The task is to find, among 11 sulfur-doped crystals, a crystal with a substitution energy of 3.62 eV, within 0.10 eV. Each candidate is calculated in turn with PBEsol in Quantum ESPRESSO.

From earlier calculations we already know the change in volume per atom of each candidate:

| candidate | crystal structure | defect | change in volume (%) |
|---|---|---|---|
| W2MoN3 | P-6m2 | S-doped, cell of 24 atoms | 3.400 |
| NbN | WC type | S-doped, cell of 36 atoms | 2.412 |
| Sc5AlN6 | P2/m | S-doped, cell of 24 atoms | 4.197 |
| Hf2CN | P2/m | S-doped, cell of 24 atoms | 3.721 |
| Ge2SiN4 | Pm | S-doped, cell of 28 atoms | 4.635 |
| GaInP2 | P-4m2 | S-doped, cell of 32 atoms | 0.867 |
| YScInN3 | Cm | S-doped, cell of 24 atoms | 4.136 |
| Ge3N4 | Fd-3m | S-doped, cell of 28 atoms | 4.934 |
| SrF2 | fluorite | S-doped, cell of 24 atoms | 5.993 |
| Si2N2O | Cmc2_1 | S-doped, cell of 30 atoms | 2.577 |
| ZrN | NiAs type | S-doped, cell of 36 atoms | 2.322 |

Earlier results for sulfur-doped crystals show that those with a larger change in volume per atom mostly have a higher substitution energy. We use this to guide the choice. The search begins with S-doped ZrN, which gives 1.49 eV. Since the result is below the target, we pick a crystal with a larger change in volume per atom, namely S-doped Hf2CN (3.721 %). It gives 2.30 eV. The value falls short, so we look for a larger change in volume per atom. S-doped Ge2SiN4 has 4.635 % and gives 3.64 eV. That meets the target of 3.62 eV, and this crystal is the one we were after.